The task is to find, among 15 crystals that contain tin, a crystal whose maximum zone-centre phonon frequency without LO shift is 829.52 cm⁻¹ within 20.00 cm⁻¹. Each candidate is calculated in turn with PBE, using VASP. Table: volume per atom for each candidate, taken from earlier calculations.

| candidate | volume per atom (Å³) |
|---|---|
| Li2SnPb (Heusler) | 21.649 |
| BaSrVSnO6 (P3m1) | 15.678 |
| CuPdSn (I4/mmm) | 17.190 |
| TaSn2BiO6 (R-3) | 15.265 |
| Mg2SiSnN4 (I-4) | 12.474 |
| ZnSnSe2 (P4/mmm) | 21.809 |
| SnSe (NiAs type) | 28.323 |
| MgCdSn2O6 (R3) | 12.582 |
| InAg6Sn (P4/mmm) | 19.206 |
| SnPbCl4 (R-3m) | 28.723 |
| KSn3P3 (Pnma) | 29.457 |
| SiSn (Fmmm) | 29.244 |
| SnPbSe2 (R-3m) | 28.934 |
| SnSiO4 (I4_1md) | 10.351 |
| Ca3SnO (Pm-3m) | 22.795 |

Among crystals that contain tin, a larger volume per atom mostly goes with a lower maximum zone-centre phonon frequency without LO shift, as earlier results show. The search uses this to pick candidates. We start with TaSn2BiO6 and obtain 721.17 cm⁻¹. The value falls short of the target. A crystal with a smaller volume per atom is next, Mg2SiSnN4 with 12.474 Å³, and it gives 749.26 cm⁻¹. Too low, so we move to a smaller volume per atom. For SnSiO4, with 10.351 Å³, the result is 825.81 cm⁻¹. This crystal is the one sought, and the search ends.